## Search for a target band gap among crystals that contain gallium

Calculations with PBE in the unnamed code are used to identify, among 13 crystals that contain gallium, a crystal with a band gap of 3.02 eV, within 0.10 eV. Candidates are taken one at a time.

The volume per atom of each candidate, known from earlier calculations, is listed in the following table.

<table>
<tr><th>candidate</th><th>structure</th><th>volume per atom (Å³)</th></tr>
<tr><td>Pr3GaC</td><td>Pm-3m</td><td>24.420</td></tr>
<tr><td>Zn3Ga2Ag3</td><td>Pmm2</td><td>16.737</td></tr>
<tr><td>AlGa3O6</td><td>R3</td><td>9.720</td></tr>
<tr><td>Al4Ga4Si3GeO20</td><td>P1</td><td>11.810</td></tr>
<tr><td>La3Ga2In3Tl</td><td>P-6</td><td>27.407</td></tr>
<tr><td>GaN</td><td>wurtzite</td><td>11.758</td></tr>
<tr><td>GaInP2</td><td>Amm2</td><td>23.529</td></tr>
<tr><td>GaIn2SbAs2</td><td>P-3m1</td><td>24.033</td></tr>
<tr><td>Al3Ga2Sb2As3</td><td>R3m</td><td>26.126</td></tr>
<tr><td>GaIn3O6</td><td>R32</td><td>12.432</td></tr>
<tr><td>GaAlAs2</td><td>Pmn2_1</td><td>23.602</td></tr>
<tr><td>GaInAsN</td><td>I2_12_12_1</td><td>19.413</td></tr>
<tr><td>GaBP2</td><td>R3m</td><td>16.102</td></tr>
</table>

Among crystals that contain gallium, earlier calculations indicate that those with a larger volume per atom generally have a smaller band gap, and the selection was made on this basis.

GaIn3O6 is calculated first and gives 1.06 eV. To raise the result, a candidate with a smaller volume per atom is selected: AlGa3O6 (9.720 Å³), giving 3.04 eV. Its value lies within the tolerance, and it is thus the crystal sought.